This search looks for the share of Sb replaced by Bi that gives Ga3InSb3P (R3m) a density of 5.451 g/cm³, within 0.090 g/cm³. All runs use PBE in VASP. Only a fixed set of settings is available for runs, namely 0, 33.3, 66.7 and 100 %.

The first result, at 33.3 %, is 5.620 g/cm³. That is too high, and from one run we cannot tell which way to go, so the second run is at 66.7 %. It gives 6.059 g/cm³. Moving the other way, the run at 0 % gives 5.149 g/cm³. Between the neighbouring settings 0 % and 33.3 %, the result passes 5.451 g/cm³, but neither run is close enough to count. The best we have is 33.3 %, with 5.620 g/cm³. If the result changed linearly between the two, the target would be reached at about 21 %.